This section seeks the strain along the line at right angles to a shortest lattice vector under uniaxial stress that brings the mean nearest-neighbour distance of VS2 (single layer) to 2.323 Å, within 0.001 Å. The calculations are done with PBEsol in Quantum ESPRESSO. Only the settings -3, -1.5, 0, +1.5 and +3 % were available for the runs.

The first run, at -3 %, gives 2.312 Å.

It is known that stretching a crystal usually moves its atoms apart. With the present value too low, the next run therefore uses 0 %, which yields 2.334 Å.

A straight line through the last two runs reaches the target at about -1.5 %. The nearest available setting is -1.5 %, and it gives 2.323 Å.

Here the tolerance is met, and the search stops after three runs in total.